### Screening crystals of space group P2/m for a target formation energy

We search 11 crystals of space group P2/m for a formation energy of -0.81 eV/atom, within 0.03 eV/atom, with one rVV10 calculation in the unnamed plane-wave code per candidate. Values of mean nearest-neighbour distance for all candidates, taken from earlier calculations, are as follows.

```json
[
  {"candidate": "FePtH4O4", "mean nearest-neighbour distance (Å)": 1.2247},
  {"candidate": "Zr2MoSnSe8", "mean nearest-neighbour distance (Å)": 2.6614},
  {"candidate": "MnFeH4O4", "mean nearest-neighbour distance (Å)": 1.2180},
  {"candidate": "TiVTe4", "mean nearest-neighbour distance (Å)": 2.7657},
  {"candidate": "ZrTaSn2Se8", "mean nearest-neighbour distance (Å)": 2.6945},
  {"candidate": "TiPtSe4", "mean nearest-neighbour distance (Å)": 2.5832},
  {"candidate": "MoSnS4", "mean nearest-neighbour distance (Å)": 2.4744},
  {"candidate": "PtWSe4", "mean nearest-neighbour distance (Å)": 2.5727},
  {"candidate": "TiPdS4", "mean nearest-neighbour distance (Å)": 2.4451},
  {"candidate": "TiGeSe4", "mean nearest-neighbour distance (Å)": 2.5933},
  {"candidate": "TaMoTe4", "mean nearest-neighbour distance (Å)": 2.7970}
]
```

The choice uses the trend found earlier for crystals of space group P2/m: a larger mean nearest-neighbour distance mostly comes with a higher formation energy.

First, TiPtSe4 is calculated, giving -0.64 eV/atom.

Being too high, the result calls for a smaller mean nearest-neighbour distance. TiPdS4, with 2.4451 Å, gives -0.82 eV/atom.

This result is within tolerance of the target, so this is the crystal sought.